Screening of crystals that contain magnesium for a chosen formation energy

Among 15 crystals that contain magnesium, I searched for one whose formation energy is -2.02 eV/atom to within 0.08 eV/atom. Each candidate was calculated separately with WC in GPAW 26.7.0.

For each candidate, the mean nearest-neighbour distance from earlier calculations is as follows.

```
candidate      structure  mean nearest-neighbour distance (Å)
Mg3AsP              P3m1                                2.624
LiMgSb            P6_3mc                                2.852
MgZnO2            Pmn2_1                                1.970
MgAu3         Cu3Au type                                2.900
LiMg2Pd          Heusler                                2.788
Ca2MgSbN          P4/mmm                                2.481
Mg2Si       antifluorite                                2.741
KMgBi             P4/nmm                                3.206
Mg3As2             P-3m1                                2.668
MgZnCdTe3           P3m1                                2.705
MgSnN2              P3m1                                2.043
Mg3AlSi8            R-3m                                2.509
MgZnO2              R-3m                                2.113
Mg2Cd2SeS3          Amm2                                2.485
Mg3CdS4             P3m1                                2.456
```

To choose among the candidates, I rely on earlier results for crystals that contain magnesium, which show that those with a larger mean nearest-neighbour distance mostly have a higher formation energy.

I started with LiMg2Pd and obtained -0.46 eV/atom. The result is above the target. Next came MgZnO2 (Pmn2_1), with a smaller mean nearest-neighbour distance of 1.970 Å, which gave -2.07 eV/atom. With this result inside the tolerance, I have found the crystal, after two runs.